**Mean nearest-neighbour distance of Sr4CuAgO8 (C2/m) as a function of biaxial strain in the (001) plane**

The aim of this series of runs is to find the biaxial strain in the (001) plane at which the mean nearest-neighbour distance of Sr4CuAgO8 (C2/m) reaches 2.064 Å, within 0.003 Å. Each run is a PBE calculation in VASP 6.6.1. Because runs are possible only at -4.5, -3, -1.5 and 0 %, any setting outside this list lies beyond what the data set can address.

The first run, at 0 %, gives 2.121 Å. The result up to here was too high. Given that stretching a crystal usually moves its atoms apart, the appropriate next setting was -3 %, and it gave 2.083 Å.

From a straight line through the previous two points, the target should lie at about -4.5 %. The run at -4.5 %, the closest setting available, returns 2.064 Å. The result falls within the tolerance around the target 2.064 Å, which ended the search after three runs.